# Selecting from tungsten-doped crystals that contain nitrogen by change in volume per atom

Among 9 tungsten-doped crystals that contain nitrogen, the aim is a change in volume per atom of 2.17 % within 0.04 %. Candidates are calculated one after another with SevenNet-0 in SevenNet 0.13.0. From earlier calculations, the distance to the site's neighbours of every candidate is already known, as listed below.

```
candidate  crystal structure                     defect  mean distance to neighbours (Å)
Zr2Hf2N3                 R3m  W-doped, cell of 28 atoms                            2.241
TaNbN2                 P-6m2  W-doped, cell of 32 atoms                            2.254
HfTi4N5                 R-3m  W-doped, cell of 40 atoms                            2.179
V2CN                  P4/mmm  W-doped, cell of 32 atoms                            2.112
Nb3CN2                 P-6m2  W-doped, cell of 24 atoms                            2.235
Nb2Cr2CN                P4mm  W-doped, cell of 24 atoms                            2.187
TaNbCN                  Amm2  W-doped, cell of 24 atoms                            2.288
TiNbCN                  P3m1  W-doped, cell of 36 atoms                            2.177
TaMoN2                 P-3m1  W-doped, cell of 36 atoms                            2.231
```

In earlier results for tungsten-doped crystals that contain nitrogen, those with a larger distance to the site's neighbours were mostly the ones with a smaller change in volume per atom. This is used to pick the next candidate. First comes W-doped HfTi4N5, whose change in volume per atom comes out as -0.74 %. The next candidate, W-doped V2CN, has a smaller distance to the site's neighbours (2.112 Å), as the last result was too low. It gives 2.16 %. The target of 2.17 % is met within the tolerance by this crystal, and no further candidates are needed.